### Search over pressure for a target minimum direct gap of H2C11OF4 (P-1)

At which pressure does the minimum direct gap of H2C11OF4 (P-1) reach 1.79 eV, within 0.02 eV? This is determined by calculations with PBEsol+D3 in GPAW. Relaxation of the structures had been done with r2SCAN+D3(BJ) in advance. Runs are possible only at the following settings: 0, 2, 4 and 6 GPa.

The first run is made at 4 GPa. Result: 1.72 eV.

Too low, but one run does not show which way to go. At 2 GPa, 1.84 eV is obtained.

The search ends without a match. 2 GPa and 4 GPa are adjacent settings whose results bracket the target of 1.79 eV, yet both fall outside the tolerance. 2 GPa comes closest, at 1.84 eV. Linear interpolation between them gives about 2.8 GPa for the target.